Dependence of the strain normal to the plane of W3MoTe2Se6 (P3m1) on biaxial strain in the (0001) plane

For W3MoTe2Se6 (P3m1), the biaxial strain in the (0001) plane yielding a strain normal to the plane of -0.40 % to within 0.08 % is sought. MACE-MPA-0+D3(BJ) calculations with MACE are used for this purpose. Only the settings -1.5, -0.75, +0.75 and +1.5 % were accessible to the calculations.

An initial run at +1.5 % yields -0.85 %. The current value was too low. Given that a crystal that is stretched in a plane usually gets thinner across it, a run at -0.75 % was carried out, and 0.40 % was found. A straight line through the last two runs reaches the target at about +0.69 %. The nearest available setting, +0.75 %, gives -0.40 %. The result falls within the tolerance, and the search was terminated at this point.